To find the strain along [100] under uniaxial stress at which Ba2SrTi3O9 (Cmmm) has a volume per atom of 12.46 Å³ (within 0.01 Å³), calculations were run with PBEsol using VASP. The data set contains runs for -1.2, 0, +1.2 and +2.4 %, and for no other settings.

A first run is made at 0 %. It gives 12.30 Å³.

The current value is too low, and stretching a crystal usually gives it more volume. The search therefore moves to +2.4 %, which gives 12.46 Å³. That lies close enough to the target of 12.46 Å³, so no further runs are needed.